### Picking one of the films that contain sulfur by its ionisation energy

Which of 13 films that contain sulfur has an ionisation energy of 6.258 eV, within 0.100 eV? The ionisation energy is computed one candidate at a time with HSE06@PBE in GPAW. Relaxation was done separately, with PBE. The band gap of every candidate is already known from previous calculations:

| candidate | crystal structure | film | band gap (eV) |
|---|---|---|---|
| Cs2C2SN2O(100) | – | 8 Å, O at the surface | 5.2 |
| PbS(001) | rock salt | 18.1 Å | 1.6 |
| Cd3Se2S(110) | – | 13 Å, S at the surface | 1.8 |
| ZnS(110) | zinc blende | 15.4 Å | 3.3 |
| Na4SnS4(001) | P-42_1c | 7.0 Å | 3.0 |
| Cd2SeS(11-20) | P3m1 | 6.4 Å | 2.6 |
| SnS2(110) | I-42d | 8.7 Å | 2.6 |
| Ga2TeS2(100) | I4_1md | 14.5 Å | 2.7 |
| Pb2SeS(110) | P4/mmm | 9.2 Å | 1.3 |
| SnPb2S3(110) | I4/mmm | 8.9 Å | 1.2 |
| Ag2SO4(001) | Fddd | 15.3 Å | 2.9 |
| MgS(001) | – | 10 Å, Mg at the surface | 4.0 |
| Ge3TeSeS(010) | Cm | 10.0 Å | 1.1 |

Going by past results for films that contain sulfur, those with a larger band gap mostly show a higher ionisation energy, and the candidate is chosen accordingly.

First candidate Na4SnS4(001), result 6.645 eV. Too high. A smaller band gap should help, so Cd2SeS(11-20) (2.6 eV) comes next and yields 6.559 eV. Joining the last two results by a straight line, the target falls at a band gap of about 1.2 eV. Next is SnPb2S3(110), at 1.2 eV: 4.527 eV. As the value fell short of the target, Cd3Se2S(110), whose band gap is larger at 1.8 eV, was calculated next and gave 6.305 eV. It matches 6.258 eV, which ends the search after four runs.